**Screening single layers for a chosen electron affinity**

Among 12 single layers, we look for one whose electron affinity equals 5.463 eV to within 0.080 eV. The electron affinity is calculated with HSE06 in VASP 6.6.1, one candidate after another. Before these calculations were made, the crystal structures had been relaxed with a different method, PBEsol. The following table summarises the band gap for all candidates, as obtained in earlier calculations.

```
candidate	band gap (eV)
W3MoS8	2.4
GaIn2Se3	2.6
ZnH2O2	3.8
Na2ReI3Br3	2.5
TiSn2S6	1.4
Hf3SnS8	1.0
Sn3Se2S4	1.8
CdSe	1.2
PtSnSe2S2	1.6
HfPtS4	2.1
PbP	1.1
ZrHf2S6	2.0
```

Within single layers, earlier results show that a smaller electron affinity is mostly found together with a larger band gap, and we let this guide the choice.

Beginning with Sn3Se2S4, we find an electron affinity of 4.922 eV. Since the value is too low, the search turns to a smaller band gap, choosing TiSn2S6 (1.4 eV). It gives 5.515 eV. That falls within the tolerance, so the search ends here with this crystal after two runs.